Which of these 13 crystals that contain gallium has a band gap of 4.837 eV? We accept anything within 0.200 eV and check candidates one by one with HSE06@PBE calculations in GPAW 26.7.0. One thing to keep in mind is that the structures were relaxed with r2SCAN before these calculations were done.

Here is the mean atomic mass of each candidate, known before the search starts.

```
candidate,mean atomic mass (u)
Al4GaInAs6 (C222),61.83
Ga5InN6 (P3m1),45.62
Li3AlGa2Se3S3 (Cm),43.36
Ga4AsP3 (Pm),55.84
Ga3InTl4Se8 (P-42m),110.83
Al2Ga2SnO8 (C2/m),33.85
AlGa3O6 (R3),33.21
LiGaSe2 (I-42d),58.65
Ga7BAs8 (Pm),68.64
LiGaTe2 (I-42d),82.97
Al3Ga3Sb4As2 (Pmm2),77.25
AlGaI6O18 (P3),44.08
AlGa2N3 (Cmc2_1),34.74
```

For crystals that contain gallium, earlier results suggest that a higher mean atomic mass mostly goes with a smaller band gap. That tells us which candidate to try.

First up is Ga3InTl4Se8, with a band gap of 1.020 eV. As the result falls short of the target, Ga4AsP3, with a lower mean atomic mass of 55.84 u, is calculated next and gives 1.914 eV. This is below the target. The next crystal is AlGa3O6, whose mean atomic mass of 33.21 u is lower. It gives 5.194 eV. Linearly, the last two results point to a mean atomic mass near 35.67 u. The closest candidate still open is AlGa2N3 at 34.74 u, which gives 3.995 eV. With the value below the target, Al2Ga2SnO8 is tried next for its lower mean atomic mass of 33.85 u. The result is 4.800 eV. This result is close enough to 4.837 eV, which makes it the crystal we were after.